Finding a crystal with a chosen density of states near the Fermi level among crystals of space group Pmm2

Target: a density of states near the Fermi level of 1.073 states/eV per atom, within 0.030 states/eV per atom. Candidates: 8 crystals of space group Pmm2. I calculate them one by one with BLYP, in VASP. The geometries come from an earlier PBEsol relaxation. I already have the mean atomic mass for each candidate. It is listed here:

| candidate | mean atomic mass (u) |
|---|---|
| ZrHfSiGe | 93 |
| LaPt2SiGe | 126 |
| ZrTaSiGe | 93 |
| MnFeCoNi5 | 58 |
| MnFeNi5Pd | 64 |
| MnFeNi5Pt | 75 |
| MnFeNi5Ru | 63 |
| MnFeNi5Ir | 75 |

Earlier results for crystals of space group Pmm2 show that those with a higher mean atomic mass mostly have a lower density of states near the Fermi level. I use this to choose candidates.

LaPt2SiGe comes first. It gives 0.533 states/eV per atom.

That is below the target. Next is MnFeNi5Ir, with a lower mean atomic mass of 75 u. Result: 1.091 states/eV per atom.

So this is the one, and I stop here.